**Determination of the thickness of a film with (110) faces at which RuOsB4 (Pmm2) attains a specified surface energy**

The thickness of a film with (110) faces at which the surface energy of RuOsB4 (Pmm2) reaches 2.27 J/m², within 0.01 J/m², is sought. It is determined by calculations with r2SCAN in the unnamed code. No settings other than 4.9, 7.3, 9.7 and 12.2 Å are available for runs.

A first calculation is made at 7.3 Å, with the result 2.20 J/m².

Too low a value is obtained, and with one run alone the direction cannot be judged. A second run at 12.2 Å gives 2.16 J/m².

Since the last step increased the distance to the target, the search is turned to 4.9 Å, where 2.27 J/m² is obtained.

Agreement with the target within the tolerance is reached, and the search is closed, three runs having been made.